The search covers 15 crystals that contain ruthenium. Goal: a density of states near the Fermi level of 0.823 states/eV per atom, within 0.040 states/eV per atom. Each candidate is run separately with BLYP in Quantum ESPRESSO. These calculations used structures already relaxed with PBEsol. For all candidates, the mean atomic mass is available beforehand:

| candidate | mean atomic mass (u) |
|---|---|
| Al3NiRhRu (P4mm) | 57 |
| Ba2TaRuO6 (Fm-3m) | 65 |
| CoRuSi2 (P4/mmm) | 54 |
| CoRu (CsCl type) | 80 |
| AlAgPtRu2 (I4mm) | 106 |
| Ta2NbRu3 (P4/mmm) | 126 |
| CuRu3 (P-6m2) | 92 |
| Al4CoPtRu2 (P4/mmm) | 71 |
| Ti2NbRu3 (P4/mmm) | 82 |
| NiRu (P4/mmm) | 80 |
| MnGa2Ru (P4/mmm) | 74 |
| TiRu2MoN4 (P3m1) | 50 |
| Ni2RuSi6 (P-3m1) | 43 |
| NbAl2Ru3 (P4/mmm) | 75 |
| CoRu (R-3m) | 80 |

In earlier results on crystals that contain ruthenium, mean atomic masses and densities of states near the Fermi level mostly rise together: a higher mean atomic mass, a higher density of states near the Fermi level. That guides the choice. The first candidate is CoRuSi2. Its density of states near the Fermi level comes out as 0.424 states/eV per atom. Too low. A crystal with a higher mean atomic mass comes next: MnGa2Ru, at 74 u. It gives 0.550 states/eV per atom. The last two points suggest, on a straight line, a mean atomic mass of about 117 u. With 126 u, Ta2NbRu3 is the closest remaining choice, giving 0.827 states/eV per atom. Done in three runs: this crystal is the one that was looked for.